In this exercise, the surface energy of 8 films that contain calcium is calculated one candidate at a time, using MACE-MPA-0 in MACE, until one comes within 0.03 J/m² of 1.39 J/m². For each candidate the mean nearest-neighbour distance is known from earlier work, and the values are shown below.

\begin{tabular}{lrrr}
\hline
candidate & crystal structure & film & mean nearest-neighbour distance (Å) \\
\hline
CaGa2As2(11-20) & R-3m & 4.0 Å & 2.5461 \\
CaMg(100) & Cmmm & 3.9 Å & 3.3072 \\
CaBr2(001) & rutile & 11.0 Å & 2.8411 \\
CaNi2Si2(100) & I4/mmm & 5.9 Å & 2.4246 \\
CaZrSi2(010) & Amm2 & 6.1 Å & 2.6392 \\
CaLaAlO4(100) & I4mm & 5.6 Å & 2.0131 \\
CaCoNiAs2(100) & I-4m2 & 8.0 Å & 2.4353 \\
CaAg4Bi2(10-10) & R-3m & 4.2 Å & 2.9089 \\
\hline
\end{tabular}

Previous work on films that contain calcium shows that a larger mean nearest-neighbour distance mostly comes with a lower surface energy, which gives us a sensible order in which to try the candidates.

First, CaAg4Bi2(10-10) is calculated, giving a surface energy of 0.57 J/m². Since the value is too low, we try CaLaAlO4(100), whose mean nearest-neighbour distance is smaller at 2.0131 Å. The result is 1.38 J/m². The target of 1.39 J/m² is met within the tolerance, so this is the crystal we wanted.